**Thickness of a film with (11-20) faces required for a given mean nearest-neighbour distance of Al2PN (R3m)**

The aim is to find the thickness of a film with (11-20) faces at which Al2PN (R3m) has a mean nearest-neighbour distance of 1.974 Å, within 0.001 Å. The mean nearest-neighbour distance is calculated with PBEsol in GPAW 26.7.0. Runs are possible only at the following settings: 5.2, 6.9, 8.6 and 10.3 Å.

At 8.6 Å, the first calculation yields 1.988 Å. Too high. A second run at 5.2 Å is needed to see which way the value moves. It gives 1.974 Å. That lies within the tolerance, so no further run is needed. Total: two runs.